### Tuning the volume per atom of YMg (CsCl type) through the strain along [110] under uniaxial stress

The aim is to find the strain along [110] under uniaxial stress at which YMg (CsCl type) has a volume per atom of 27.58 Å³, to within 0.01 Å³. Each run uses CHGNet 0.3.0 in the chgnet package. Calculations are available only at 0, +0.8, +1.6 and +2.4 %.

The search begins at 0 %, which gives 27.50 Å³.

The value so far is too low. Since stretching a crystal usually gives it more volume, the next setting is +1.6 %. It gives 27.58 Å³. The target was 27.58 Å³. This result is within the tolerance, so no further run is needed.